The aim is to find, among 14 crystals that contain antimony, a crystal whose minimum direct gap is 1.37 eV to within 0.08 eV. The minimum direct gap was computed with HSE06@PBE in GPAW, one candidate at a time. The crystal structures used here had been relaxed beforehand with PBEsol.

The following table gives the known mean atomic mass of each candidate.

| candidate | mean atomic mass (u) |
|---|---|
| Li5SbO5 (C2/m) | 21.5 |
| Al2Ga3Sb5 (Imm2) | 87.2 |
| AlIn2Sb3 (Cm) | 103.7 |
| Al3GaSb4 (I-42m) | 79.7 |
| LiSbS3 (R3c) | 45.0 |
| Al5SbP4 (I-4) | 38.1 |
| AlGaSbAs (P3m1) | 73.3 |
| Al2GaSb2P (P3m1) | 66.4 |
| Al2Ga4SbAs4P (C2) | 65.4 |
| AlIn2SbP2 (I-4m2) | 73.4 |
| LiZnSb (half-Heusler) | 64.7 |
| Al5In3Sb8 (Cm) | 90.8 |
| Al2GaInSb4 (Pmm2) | 90.7 |
| Sn2Sb2O7 (P2_1/c) | 53.9 |

The choice is guided by earlier results for crystals that contain antimony: those with a higher mean atomic mass mostly have a smaller minimum direct gap.

Starting with Li5SbO5, we obtain a minimum direct gap of 5.13 eV. Since the result is too high, we moved to a higher mean atomic mass and calculated Al5In3Sb8 (90.8 u), obtaining 1.42 eV. This crystal therefore meets the requirement, and no further candidates need to be calculated.